### The density of states near the Fermi level of MoP (WC type) and the biaxial strain in the (0001) plane needed to hit the target

The question was what biaxial strain in the (0001) plane brings the density of states near the Fermi level of MoP (WC type) to 0.434 states/eV per atom, give or take 0.006 states/eV per atom. I searched for the answer with PBE in Quantum ESPRESSO. Runs are possible only at -2.4, -1.2, 0, +1.2 and +2.4 %.

The first calculation was at 0 %. It came out at 0.405 states/eV per atom.

Since the value was too low and one run says nothing about the direction, I checked +2.4 % too and found 0.479 states/eV per atom.

A linear estimate from the two latest runs gives about +0.9 %. The nearest available setting is +1.2 %, and there the result was 0.438 states/eV per atom.

Close enough to the target, so I stopped here.